The aim of this series is to determine at which biaxial strain in the (001) plane the c-axis product of resistivity and mean free path of HfH2 (I4/mmm) reaches 16.6 ×10⁻¹⁶ Ω m², within 0.1 ×10⁻¹⁶ Ω m². Calculations with PBEsol in the unnamed plane-wave code are used to answer this. Only the settings -1.6, -0.8, 0, +0.8 and +1.6 % are open to calculation in the present work.

The initial run was made at +0.8 % and produced 18.3 ×10⁻¹⁶ Ω m².

This value is too high, and a single run does not show in which direction to proceed. A second run was therefore made at +1.6 %, giving 18.6 ×10⁻¹⁶ Ω m².

The last step went in the wrong direction, so the next run was made on the other side, at 0 %. It gave 18.1 ×10⁻¹⁶ Ω m².

The last step went in the right direction but not far enough, so the next run was made further on, at -1.6 %. It gave 16.6 ×10⁻¹⁶ Ω m².

At -1.6 %, the result of 16.6 ×10⁻¹⁶ Ω m² lies within the tolerance, and the search was concluded after four runs.